Screening crystals that contain rubidium for a given density

The goal is a crystal with a density of 5.481 g/cm³. A deviation of up to 0.100 g/cm³ is accepted. There are 10 crystals that contain rubidium to choose from. We calculate them one by one with PBE in VASP 6.6.1.

For all candidates, the mean atomic mass is known in advance. It is given below.

```
candidate,structure,mean atomic mass (u)
RbHg,Fd-3m,143.0
RbAg4,P-62m,103.4
Rb2TlNiF6,Fm-3m,54.8
Rb3CuAu,P3m1,103.4
RbCu,rock salt,74.5
RbRu2,P6/mmm,95.9
RbZn,P4/mmm,75.4
RbZn2,P4/nmm,72.1
RbAlH8N4,P4/n,12.6
Rb3Sc2N3,P4mm,48.5
```

Earlier results for crystals that contain rubidium show that those with a higher mean atomic mass mostly have a higher density. This guides the choice of candidate.

First comes RbZn2. Its result is 3.827 g/cm³. This is too low. So a crystal with a higher mean atomic mass is next: RbAg4, with a mean atomic mass of 103.4 u. It gives 4.828 g/cm³. This lies below the target. We therefore try RbHg, whose mean atomic mass is higher, at 143.0 u. Its result is 5.511 g/cm³. The crystal matches the target within the tolerance. The search ends.